Looking through crystals that contain germanium for a set minimum direct gap

Here are 12 crystals that contain germanium. We want one whose minimum direct gap comes to 2.49 eV, within 0.10 eV. Candidates are calculated one after another with WC in SIESTA 5.4.2. Before these calculations, the structures had already been relaxed with PBE. For every candidate, the mean atomic mass is already known:

| candidate | mean atomic mass (u) |
|---|---|
| HfSi3GeSnN8 (Pm) | 40 |
| Si3Ge (C2/m) | 39 |
| Sc2Ge2Te5 (Cm) | 97 |
| K2Au2GeSe4 (Fddd) | 96 |
| ZrTiGe4O12 (C2) | 35 |
| CaMgGe (half-Heusler) | 46 |
| Zr3Ge3N8 (R3) | 43 |
| ZrSiGeO6 (P2) | 32 |
| Si9Ge3N16 (P1) | 25 |
| Zr2HfGeO8 (P1) | 47 |
| SiGe (P3m1) | 50 |
| SiGeO4 (Cmmm) | 27 |

In earlier results for crystals that contain germanium, those with a higher mean atomic mass mostly had a smaller minimum direct gap. This rule shapes which candidate comes next. Starting with Si3Ge, we get 0.78 eV. The result falls short. We turn to a crystal with a lower mean atomic mass: SiGeO4, at 27 u. Its result is 2.46 eV. That result is close enough to the target of 2.49 eV. The search ends with this crystal.